At which biaxial strain in the (0001) plane does the band gap of WMoSeS3 (P3m1) reach 0.728 eV, within 0.007 eV? Calculations with PBE in FLEUR can answer this. Before these calculations, the structures had been relaxed with PBE+D3(BJ). Runs were possible at a fixed set of settings only. These were -3, -1.5, 0, +1.5 and +3 %.

A first calculation at -1.5 % gives 0.772 eV. The result is above the target. We need a second point to learn the direction. At -3 %, we get 0.813 eV. A straight line through the last two runs hits the target at about +0.1 %. The nearest available setting is 0 %. It gives 0.744 eV. We keep going the same way, to +1.5 %. That gives 0.727 eV. The target is reached, and the search ends after four runs.